## Selection of a crystal with a target band gap from crystals that contain gallium

The question addressed here is which of 13 crystals that contain gallium has a band gap of 0.64 eV, within 0.10 eV. The band gap is calculated with r2SCAN in VASP, one candidate at a time. The table below gives, for each candidate, the formation energy from earlier calculations.

| candidate | formation energy (eV/atom) |
|---|---|
| AlGaIn3N5 (R3m) | −0.4374 |
| Ga3AsN2 (R3) | −0.2853 |
| Cs3RbGa4S8 (C2) | −1.2446 |
| Al5Ga3Sb2As6 (Cm) | −0.4647 |
| Al3Ga2In5As10 (Pm) | −0.4542 |
| Mg3GaAs (Pm-3m) | 0.0335 |
| LiGa2Ag (Heusler) | −0.1314 |
| GaCdPd10As2 (Pmmm) | −0.4647 |
| GaInCdS4 (P222) | −0.8011 |
| Ga3As2P (P3m1) | −0.4695 |
| AlGa3BiAs3 (Amm2) | −0.3283 |
| Ta3Nb3GaPt (R3) | −0.3242 |
| Ga2TeS2 (I4_1md) | −0.7024 |

For crystals that contain gallium, earlier results indicate that the band gap is mostly smaller where the formation energy is higher. The choice of the next candidate follows this.

1. The search begins with Cs3RbGa4S8, which gives 3.71 eV.
2. This is too high, so a crystal with a higher formation energy is taken next: Al3Ga2In5As10, whose formation energy is −0.4542 eV/atom. It gives 0.57 eV.

Having reached the target after two runs, the search ends with this crystal.